We search 11 crystals that contain yttrium for a Young's modulus of 61 GPa within 10 GPa, computing one candidate at a time with PET-OMAD-S in UPET.

The following table shows, for each candidate, the mean nearest-neighbour distance that earlier calculations report.

| candidate | mean nearest-neighbour distance (Å) |
|---|---|
| YAlGaN3 (Cm) | 1.970 |
| YSc2In2N5 (R-3m) | 2.292 |
| Y2Sc3N5 (C2/m) | 2.243 |
| KYAg10 (P6/mmm) | 2.844 |
| Y9ScIn2N12 (C2/m) | 2.366 |
| Y6ScAlN8 (R-3m) | 2.343 |
| YScB4N6 (Cm) | 1.674 |
| YRu2P2 (I4/mmm) | 2.477 |
| YSc2N3 (Immm) | 2.254 |
| Y2CdHg (P4/mmm) | 3.182 |
| YSc2AlN4 (C2/m) | 2.187 |

Among crystals that contain yttrium, those with a larger mean nearest-neighbour distance mostly have a lower Young's modulus in earlier results, and this guides our choice.

The first candidate is KYAg10, and its Young's modulus comes out as 80 GPa. Since the value exceeds the target, Y2CdHg comes next, with a larger mean nearest-neighbour distance of 3.182 Å. It gives 68 GPa. That matches the target of 61 GPa, and the search ends after two runs.